Suppose we need a formation energy of −0.7603 eV/atom, within 0.0400 eV/atom, and have 8 crystals of space group R-3m to choose from. Using r2SCAN in VASP, we calculate the formation energy of one candidate after another. Earlier calculations give the mean nearest-neighbour distance of each candidate:

| candidate | mean nearest-neighbour distance (Å) |
|---|---|
| GeSb2Se4 | 2.770 |
| YScIn2N4 | 2.331 |
| Ti2AlB6 | 1.942 |
| CuAsTe2 | 2.814 |
| Cd5Te2Se3 | 2.901 |
| BaGeF6 | 1.930 |
| Pb4TeS3 | 3.029 |
| CsPt2Se3 | 2.656 |

We can use a trend from earlier results: in crystals of space group R-3m, a larger mean nearest-neighbour distance usually comes with a higher formation energy.

The first candidate is GeSb2Se4, with a formation energy of 0.0155 eV/atom. This lies above the target. A crystal with a smaller mean nearest-neighbour distance comes next, namely YScIn2N4 (2.331 Å), and the result is −1.0100 eV/atom. Too low. We pick a crystal with a larger mean nearest-neighbour distance, CsPt2Se3 (2.656 Å), and get −0.7865 eV/atom. So this is the crystal we wanted, found after three runs.